AlBN2 (R3m): finding the biaxial strain in the (0001) plane that gives a chosen in-plane stress

Goal: find the biaxial strain in the (0001) plane at which AlBN2 (R3m) has an in-plane stress of −12.061 GPa (±1.000 GPa). All runs used SevenNet-l3i5 in SevenNet. Runs are only available at -2, -1, +1 and +2 %.

I started at +2 % and got 10.113 GPa.
The value is too high, and since more stretching needs more tensile stress, the next run uses −1 %. It gives −5.679 GPa.
The last two runs, joined by a straight line, put the target near −2.2 %. The closest available, −2 %, gives −11.630 GPa.
This is within the tolerance, and the search is done.

The table lists every run from above in the order it was made.

| strain (%) | in-plane stress (GPa) |
|---|---|
| 2 | 10.113 |
| −1 | −5.679 |
| −2 | −11.630 |